We look for a Debye temperature of 335.97 K, within 7.00 K, among 11 crystals that contain arsenic. The Debye temperature is calculated with PBEsol in Quantum ESPRESSO 7.5, one candidate at a time.

The table below lists the mean nearest-neighbour distance for every candidate, taken from earlier calculations.

| candidate | mean nearest-neighbour distance (Å) |
|---|---|
| Al3As2N (Cmc2_1) | 2.0998 |
| Al2BSb2As (I-4m2) | 2.4030 |
| VAs (NiAs type) | 2.4752 |
| KZnAs (P6_3/mmc) | 2.7817 |
| AlBAs2 (R3m) | 2.1759 |
| Al4AsP3 (P-4m2) | 2.3829 |
| Al3InAs4 (P-43m) | 2.4856 |
| AlBAs2 (P-4m2) | 2.2159 |
| AlInAs2 (R3m) | 2.4991 |
| Ga2In2AsP3 (Amm2) | 2.4295 |
| Al3As2P (Imm2) | 2.3996 |

We can lean on earlier results for crystals that contain arsenic. In those, crystals with a larger mean nearest-neighbour distance mostly had a lower Debye temperature. The choice follows this trend.

The first candidate is AlInAs2. Its Debye temperature comes out as 293.06 K. We are below the target. So we look for a smaller mean nearest-neighbour distance. Al3As2P, at 2.3996 Å, gives 420.95 K. Using a straight line through the last two results, we aim for a mean nearest-neighbour distance near 2.4657 Å. The best match left is VAs, at 2.4752 Å. It gives 480.38 K. The result for VAs moved away from the target. That goes against the rule of thumb. So the mean nearest-neighbour distance is not all that counts. The search goes on. We are above the target. So we look for a larger mean nearest-neighbour distance. Al3InAs4, at 2.4856 Å, gives 331.32 K. The search is over after four runs: this crystal is the one we were looking for.